Finding the thickness of a hydrogen-capped film with (110) faces that gives SiGe (zinc blende) a chosen band gap

At which thickness of a hydrogen-capped film with (110) faces does the band gap of SiGe (zinc blende) come to 1.5 eV, within 0.1 eV? We determine this with LDA in GPAW 26.7.0. A relaxation with PBEsol provides the crystal structures used here. Only the settings 3.9, 5.9, 7.8 and 9.8 Å are open to calculation.

A first calculation at 9.8 Å gives 1.1 eV.

A first result below the target at the outermost setting leaves only one direction open. The search therefore turns to 5.9 Å and finds 1.5 eV.

This is close enough to the target of 1.5 eV, which ends the search after two runs.